We seek the share of Hf replaced by Zr at which Hf3Sn3N8 (R-3m) has a lattice parameter a of 6.5042 Å, within 0.0050 Å. The calculations use PBE in CP2K. We can run the calculation at 0, 33.3, 66.7 and 100 %, and at no other setting.

We start at 33.3 %. The result is 6.4929 Å.

The value lies below the target. The direction is not yet known. So we try 66.7 %, which gives 6.5158 Å.

Setting 33.3 % and setting 66.7 % sit next to each other. Their results enclose 6.5042 Å. Neither is within the tolerance. We report 33.3 %, which gives 6.4929 Å. The target would be reached at about 50 % by linear interpolation.